## Picking a crystal from crystals of space group I-4m2 by its elastic constant C44

Which of these 10 crystals of space group I-4m2 has an elastic constant C44 of 39.99 GPa, within 2.00 GPa? I calculated the elastic constant C44 with PET-OMat-S in UPET, one candidate at a time. The table below gives the mean nearest-neighbour distance of each candidate, taken from earlier calculations.

\begin{tabular}{lr}
\hline
candidate & mean nearest-neighbour distance (Å) \\
\hline
TiSi2C3 & 1.928 \\
HfPtRuSi2 & 2.480 \\
Al3Sb2As & 2.605 \\
Al2CuAsTe2 & 2.542 \\
Al2GaAs3 & 2.483 \\
ZrPtRuSi2 & 2.496 \\
ZrCoRuSi2 & 2.446 \\
In3Sb2P & 2.748 \\
AlB2AsP2 & 2.097 \\
TiPtRuSi2 & 2.464 \\
\hline
\end{tabular}

In earlier results for crystals of space group I-4m2, the elastic constant C44 is mostly lower when the mean nearest-neighbour distance is larger. This trend guides the choice.

1. I began with In3Sb2P and got 28.28 GPa.
2. Too low. I moved to Al3Sb2As, whose mean nearest-neighbour distance is smaller at 2.605 Å, and got 40.24 GPa.

That is close enough to 39.99 GPa, so the search ends with this crystal.